Using UPET with PET-OMAD-S, we search for the share of Os replaced by Ru that brings the shear modulus of AlOs (CsCl type) to 108 GPa within 1 GPa. The accessible settings are restricted to 0, 25, 50, 75 and 100 %.

At 50 %, the result is 105 GPa. Too low, but the trend is not yet known. A second run at 100 % yields 99 GPa. From a straight line through the last two points, the target lies near 25 %. The run at 25 %, closest to it, yields 108 GPa. The result lies within tolerance, so the search stops after three runs.